## Finding the pressure that gives Cu2HgSiS4 (I-42m) a chosen band gap

My aim was to find the pressure for which the band gap of Cu2HgSiS4 (I-42m) comes to 0.625 eV with an accuracy of 0.010 eV. I did this with OFR2 in VASP. Only 0, 2, 4, 6 and 8 GPa could be used as settings in my runs.

I started at 6 GPa and got 0.677 eV. With the value too high and only one point so far, I needed a second run to see the trend. At 4 GPa I got 0.629 eV. Because this result is within the tolerance of the target, I did not need any further runs.